Finding the biaxial strain in the (110) plane that gives KBiF6 (P4_2/mcm) the right volume per atom

The aim here is to find the biaxial strain in the (110) plane at which the volume per atom of KBiF6 (P4_2/mcm) reaches 17.27 Å³, within 0.06 Å³. Calculations with PBEsol in VASP 6.6.1 provide the answer. Runs are available at -3, -1.5, 0, +1.5 and +3 % and at no other settings.

To begin with, a run at -1.5 % gives 17.57 Å³. So far the result is too high. Physics offers a guide here: stretching a crystal usually gives it more volume. Following that hint, the next run uses -3 % and yields 17.26 Å³. That falls inside the tolerance, which brings the search to a close. Between the runs, the value would hit exactly 17.27 Å³ at about -2.95 %.